### Finding a target density among crystals of space group P6_3/mmc

Among 16 crystals of space group P6_3/mmc, we looked for one with a density of 11.1 g/cm³, within 0.4 g/cm³. The density was calculated with PBEsol in CP2K, candidate by candidate. The table below lists the known mean atomic mass of each candidate.

| candidate | mean atomic mass (u) |
|---|---|
| RbNiCl3 | 50 |
| Ru3W | 122 |
| Zr2InC | 77 |
| Hf3AlC2 | 98 |
| In3Cd | 114 |
| Ga2Re | 109 |
| LaCrGe3 | 82 |
| NaAuTe | 116 |
| Ru2C3 | 48 |
| Pt2Si | 139 |
| LiNbS2 | 41 |
| Li2CO3 | 12 |
| Ru2Si | 77 |
| Co2Si | 49 |
| Ni2Ge | 63 |
| RbCdBr3 | 88 |

The choice followed earlier results for crystals of space group P6_3/mmc. In these, the density was mostly higher where the mean atomic mass was higher. Pt2Si was calculated first. The density was 15.8 g/cm³. Above the target. A crystal with a lower mean atomic mass was needed. We took Hf3AlC2 (98 u), which gave 10.9 g/cm³. Hf3AlC2 gave 10.9 g/cm³. That met the target of 11.1 g/cm³, after two runs.